### Biaxial strain in the (001) plane as a handle on the volume per atom of W3Si5Ge (Cm)

The goal is to find the biaxial strain in the (001) plane at which the volume per atom for W3Si5Ge (Cm) comes to 13.99 Å³, within 0.05 Å³. I ran PBEsol calculations in VASP at several settings. Only 0, +1.2, +2.4 and +3.6 % are available as settings for the runs, so intermediate values can't be checked directly.

I started at 0 % and got 13.63 Å³. The current value is too low, and stretching a crystal usually gives it more volume. That makes +2.4 % the sensible next step. It gave 14.13 Å³. Drawing a straight line through the last two results puts the target at roughly +1.7 %. The closest available setting, +1.2 %, gives 13.88 Å³. The target of 13.99 Å³ falls between the results for +1.2 % and +2.4 %, two neighbouring settings, yet neither one is close enough. +1.2 % comes nearest at 13.88 Å³. Interpolating linearly between them puts the target at roughly +1.7 %.